Which of the crystals of space group P6/mmm has the target bulk modulus?

Using PBEsol in Quantum ESPRESSO, we go through 8 crystals of space group P6/mmm one by one, looking for a bulk modulus of 39 GPa within 9 GPa. From earlier calculations, the formation energy is already known for every candidate:

| candidate | formation energy (eV/atom) |
|---|---|
| NaZn2 | 0.09 |
| LaCu2 | −0.17 |
| TaB2 | −0.71 |
| ZrB2 | −1.08 |
| RbC8 | −0.07 |
| VB2 | −0.80 |
| NbB2 | −0.79 |
| MgB2 | −0.13 |

Among crystals of space group P6/mmm, a higher formation energy has mostly gone with a lower bulk modulus in earlier results. We use that to guide the choice.

First up is RbC8, with a bulk modulus of 103 GPa. Being too high, this points towards a higher formation energy. The candidate NaZn2, with a formation energy of 0.09 eV/atom, gives 39 GPa. That fits the target of 39 GPa, so this crystal is the answer.